Calculations with PBE in GPAW 26.7.0 serve to locate the biaxial strain in the (0001) plane at which MoN (P6_3/mmc) reaches an in-plane stress of 13.29 GPa, within 1.00 GPa. The available settings were limited to -2, -1, +1 and +2 %.

The search begins at -1 %, with a result of -7.42 GPa. With the value too low, the choice of the next setting follows from the fact that more stretching needs more tensile stress. It is +1 %, with a result of 6.77 GPa. Linear estimation from the last two runs gives about +1.9 %. At +2 %, the closest setting available, the result is 12.70 GPa. This is within the tolerance, and the search ends after three runs.

All runs described above are listed below in the order in which they were made.

| strain (%) | in-plane stress (GPa) |
|---|---|
| -1 | -7.42 |
| 1 | 6.77 |
| 2 | 12.70 |